### Finding the right strain along [110] under uniaxial stress for a target band gap in Si5Ge3 (P-43m)

Using PBEsol in GPAW, I looked for the strain along [110] under uniaxial stress at which the band gap of Si5Ge3 (P-43m) equals 0.31 eV to within 0.01 eV. The settings available to me were limited to -2.25, -1.5, -0.75 and 0 %.

I began with 0 %, which gives 0.39 eV. At the edge of the available range, the first setting gives a value above the target. The search is thus restricted to one side. Setting -1.5 % is tried next and yields 0.23 eV. A straight line through the last two runs reaches the target at about -0.75 %. The nearest setting available is -0.75 %, and it gives 0.31 eV. That result lies within the tolerance, so three runs were all it took.